## The formation energy across crystals of space group Ama2: looking for a given value

There are 14 crystals of space group Ama2 to choose from. The target is a formation energy of -0.427 eV/atom, with a tolerance of 0.030 eV/atom. The candidates are calculated one after another with r2SCAN in GPAW.

The mean atomic mass is already known for every candidate. It is listed in the table below.

```
candidate     mean atomic mass (u)
CdCu2GeS4                       55
CuAgHgGeS4                      72
Ag2HgGeTe3Se                   119
Ga2CdS4                         54
Ga4TeSeS2                       69
CdCu2SiS4                       49
In2CdTe4                       122
Cu2ZnSnS4                       55
CdCu2SiSe4                      73
ZnGeAs2                         72
LiHS                            13
ZnBePb2As4                      99
CuAgHgSnSe4                    101
CdCu2SiTe4                      97
```

Earlier results for crystals of space group Ama2 show a trend. Those with a higher mean atomic mass mostly have a higher formation energy. We use this to guide the choice.

The first crystal to be calculated is CuAgHgGeS4. It gives -0.248 eV/atom. Since the value is too high, the search moves to a lower mean atomic mass. The next candidate is CdCu2SiS4, with 49 u. It gives -0.492 eV/atom. This is too low. The next choice is CdCu2GeS4, which has a higher mean atomic mass of 55 u. Its result is -0.427 eV/atom. The target of -0.427 eV/atom is met within the tolerance. The search over crystals took three runs.